Screening crystals of space group Cm that contain germanium for a target maximum zone-centre phonon frequency without LO shift

This search looks among 12 crystals of space group Cm that contain germanium for one with a maximum zone-centre phonon frequency without LO shift of 462 cm⁻¹, within 10 cm⁻¹. Candidates are calculated one by one with PET-OMat-S in UPET.

The table below shows the volume per atom for each candidate. The values come from earlier calculations.

```json
[
  {"candidate": "Si6GeSnC4", "volume per atom (Å³)": 13.870},
  {"candidate": "Li4SiGeTe6", "volume per atom (Å³)": 30.834},
  {"candidate": "Nb2MoSi5Ge", "volume per atom (Å³)": 14.710},
  {"candidate": "NbW2Si5Ge", "volume per atom (Å³)": 14.329},
  {"candidate": "HfTiSi3Ge", "volume per atom (Å³)": 15.829},
  {"candidate": "Ge2Sb2Te3Se2", "volume per atom (Å³)": 30.786},
  {"candidate": "GeSb2Te2S2", "volume per atom (Å³)": 30.926},
  {"candidate": "NbW3Si7Ge", "volume per atom (Å³)": 14.165},
  {"candidate": "GaGe2SbTe5", "volume per atom (Å³)": 32.797},
  {"candidate": "GeSn3Pb4", "volume per atom (Å³)": 38.284},
  {"candidate": "Si2Ge7Sn3", "volume per atom (Å³)": 26.167},
  {"candidate": "Ge2As2Te3S2", "volume per atom (Å³)": 27.633}
]
```

Earlier results for crystals of space group Cm that contain germanium show a trend. Those with a larger volume per atom mostly have a lower maximum zone-centre phonon frequency without LO shift. We use this to guide the choice.

First, Si2Ge7Sn3 is calculated. The result is 359 cm⁻¹.

Since the value is too low, we move to a smaller volume per atom. The candidate is HfTiSi3Ge (15.829 Å³), which gives 412 cm⁻¹.

The result is below the target. The next choice is NbW3Si7Ge, with a smaller volume per atom of 14.165 Å³. It gives 413 cm⁻¹.

This is too low, so the next candidate has a smaller volume per atom: Si6GeSnC4, with 13.870 Å³. It gives 748 cm⁻¹.

The screening stops here with no hit. By the guiding rule and the data so far, the volume per atom of the wanted crystal should lie between 13.870 Å³ and 14.165 Å³. Among the untried candidates, none has a volume per atom in this window. The closest value came from NbW3Si7Ge: 413 cm⁻¹.